Calculations with SCAN, performed in GPAW, are used to determine the pressure at which Rb2Se (antifluorite) attains a density of 3.40 g/cm³, to within 0.03 g/cm³. The set of settings at which calculations were possible is limited to 0, 1, 2 and 4 GPa.

A first run is made at 0 GPa, giving 3.23 g/cm³. Given that the present result is too low, and given that pressure raises the density, the appropriate next setting is 1 GPa. It gives 3.41 g/cm³. This lies within the tolerance around the target of 3.40 g/cm³, and the search ends after two runs.